Strain along [100] under uniaxial stress required for a target mean nearest-neighbour distance in Ti3VSi4 (Pmmm)

The target is a mean nearest-neighbour distance of 2.549 Å for Ti3VSi4 (Pmmm), within 0.002 Å, and the setting to be found is the strain along [100] under uniaxial stress. All runs use PBEsol in Quantum ESPRESSO 7.5. The available settings are limited to -2.4, -1.2, 0, +1.2 and +2.4 %, and no runs are possible between or beyond them.

We start at 0 %, which gives 2.556 Å.

With the result too high, the choice of the next setting follows from the fact that stretching a crystal usually moves its atoms apart. Running -2.4 % gives 2.542 Å.

A linear estimate from the last two runs puts the target at about -1.2 %. We run the nearest available setting, -1.2 %, and get 2.548 Å.

That result is close enough to 2.549 Å, and the search stops.